Crystals that contain germanium: a search by minimum direct gap

Goal: a minimum direct gap of 5.2 eV, within 0.2 eV. Candidates: 15 crystals that contain germanium. Method: HSEsol in VASP, one candidate per run. Relaxation of the structures was done earlier, with PBE.

The candidates and their known mean atomic mass are listed here.

| candidate | structure | mean atomic mass (u) |
|---|---|---|
| GeC | R-3m | 42 |
| TiGe2SnO6 | Pmm2 | 41 |
| SiGeN2O | P2_1 | 29 |
| MgGeO3 | C2/c | 29 |
| GeO2 | P3_221 | 35 |
| GeC2O6 | C222 | 21 |
| SiGe2Sn | P-4m2 | 73 |
| SiGe3 | P-4m2 | 61 |
| ZrHf2GeO8 | Pmm2 | 54 |
| HfPtGe | half-Heusler | 149 |
| HfGeO3 | Amm2 | 60 |
| ZrGeO4 | P-4m2 | 38 |
| ZnGeP2 | I-42d | 50 |
| Hf2GeO6 | C222 | 58 |
| GeSnO4 | Cmmm | 43 |

Among crystals that contain germanium, earlier results link mean atomic mass and minimum direct gap. A higher mean atomic mass mostly means a smaller minimum direct gap. We pick candidates on that basis.

Start with GeSnO4. The result is 2.4 eV.

This is too low, so we need a lower mean atomic mass. GeC2O6 has 21 u. Its result is 5.8 eV.

The result is above the target. We pick a crystal with a higher mean atomic mass. This is SiGeN2O, at 29 u. It gives 5.2 eV.

The result meets 5.2 eV. This is the crystal we sought, found after three runs.